At what thickness of a film with (110) faces does the electron affinity of PbTe (rock salt) come to 3.83 eV, within a tolerance of 0.02 eV? This is settled by calculations at the PBE level in VASP. Calculations are, however, available only at 4.6, 9.3, 13.9 and 18.6 Å, so the answer must be drawn from these settings alone.

We begin at 13.9 Å, which gives 3.93 eV.

To learn how the value responds, a second calculation is carried out at 9.3 Å, the first having come out too high. It yields 3.83 eV. The result lies within the tolerance, so no further runs are needed.